**Screening crystals that contain mercury by Debye temperature**

Among 13 crystals that contain mercury, we look for a Debye temperature of 170.6 K within 4.0 K, computing each candidate with PBEsol in GPAW.

We take the volume per atom of each candidate from earlier calculations and collect it in the table below.

| candidate | volume per atom (Å³) |
|---|---|
| ZnHgSeS (R3m) | 23.86 |
| BaHg (CsCl type) | 34.67 |
| CsHgSb (P6_3/mmc) | 39.26 |
| HgAl2Se4 (I-4) | 25.35 |
| ZnHgSe2 (P6_3mc) | 25.51 |
| Cd2HgSe2S (I-4m2) | 27.16 |
| Cd3HgSe2S2 (Pmm2) | 26.51 |
| Mg3Hg (Cu3Au type) | 20.68 |
| KLiHgTe2 (I-4m2) | 30.03 |
| Cd3HgSe4 (P-43m) | 28.27 |
| ZnHgS2 (P3m1) | 22.23 |
| CsHgCl3 (cubic perovskite) | 29.38 |
| Zn2HgTe3 (P3m1) | 29.89 |

Among crystals that contain mercury, a larger volume per atom has mostly gone together with a lower Debye temperature in earlier results, and the search makes use of this.

The first candidate is ZnHgS2, and its Debye temperature comes out as 225.4 K. To lower the result, we pick KLiHgTe2, whose volume per atom is larger at 30.03 Å³. The calculation gives 129.3 K. A straight line through the last two results puts the target at a volume per atom of about 26.68 Å³. Among the remaining candidates Cd3HgSe2S2 comes nearest (26.51 Å³), and it gives 185.0 K. The last two results define a line that meets the target at a volume per atom of roughly 27.42 Å³. We choose Cd2HgSe2S, with 27.16 Å³, and get 175.8 K. The result lies above the target. We move to a larger volume per atom and choose Cd3HgSe4 (28.27 Å³), which yields 171.5 K. With its value inside the tolerance around the target of 170.6 K, this crystal completes the search after five runs.